To find a crystal among 8 crystals of space group Cmmm whose volume per atom equals 9.7 Å³ within 0.1 Å³, we calculated the volume per atom candidate by candidate using LDA in Quantum ESPRESSO 7.5.

The mean atomic mass of each candidate is already known and is listed in the following table.

```
candidate	mean atomic mass (u)
VWO4	49.80
TaWO4	71.46
Al3Cu5	49.83
NbWO4	56.79
ZrTi3N4	36.36
VRuO4	36.00
ScHfCo4Si4	57.15
Al3Ni5	46.80
```

The choice of candidates was guided by earlier results for crystals of space group Cmmm, in which a higher mean atomic mass mostly goes together with a larger volume per atom. The first candidate, TaWO4, gives a volume per atom of 11.1 Å³. As the value lies above the target, the search continued with ScHfCo4Si4, which has a lower mean atomic mass of 57.15 u and gives 12.7 Å³. The value for ScHfCo4Si4 departs further from the target, against the expected trend, so the mean atomic mass evidently does not determine the outcome on its own. We nevertheless continued the search. As the value lies above the target, the search continued with VRuO4, which has a lower mean atomic mass of 36.00 u and gives 9.6 Å³. The crystal thus meets the target of 9.7 Å³ within the tolerance and is the one the search was aimed at.